I wanted to find out which of 11 crystals that contain gallium had an estimated Vickers hardness of 6.2 GPa, within 0.1 GPa. The candidates were calculated one at a time with MACE-MPA-0 in MACE 0.3.16. The following table gives the volume per atom of the candidates, which had been calculated earlier.

```
candidate    structure  volume per atom (Å³)
Al2GaBAs4         Pmm2                21.062
AlGaInSb2As         C2                29.618
Al2Ga2Sb3P       P-4m2                27.409
GaIn4Sb4As          Cm                33.417
AlGa4As4P        I-4m2                23.024
Al2GaInSb4          Cm                31.295
GaIn4As2P3         R3m                26.780
Al2Ga4SbAs5       P3m1                24.530
Ga2B2Sb3As          Pm                22.350
Al2GaInSb4        Pmm2                31.280
GaB2PN2          I-4m2                 9.581
```

Since earlier results for crystals that contain gallium mostly paired a larger volume per atom with a lower estimated Vickers hardness, this was used to decide which candidate to try.

The first calculation was for Al2Ga4SbAs5, and the result was 4.6 GPa. Because the result was too low, the search turned to a smaller volume per atom. Al2GaBAs4, with a volume per atom of 21.062 Å³, gave 5.2 GPa. Since the result was below the target, I moved to a smaller volume per atom and took GaB2PN2 (9.581 Å³). This gave 13.7 GPa. The search was stopped because no untried candidate had a volume per atom between 9.581 Å³ and 21.062 Å³, which was the range where the results and the search rule placed the wanted crystal. The nearest value found was 5.2 GPa, for Al2GaBAs4.